## On the biaxial strain in the (001) plane needed for a given volume per atom in InCoCuSb (Pmn2_1)

Which biaxial strain in the (001) plane gives InCoCuSb (Pmn2_1) a volume per atom of 18.472 Å³, within 0.030 Å³, is determined here by calculations with PET-OMat-S in UPET 0.3.1. Runs could be performed at -1.2, 0, +1.2 and +2.4 % and at no other settings.

The search begins at +1.2 %, which gives 18.284 Å³. The value so far was too low. Since stretching a crystal usually gives it more volume, the next run moved to +2.4 %, which gave 18.457 Å³. The result falls within the tolerance, which concluded the search.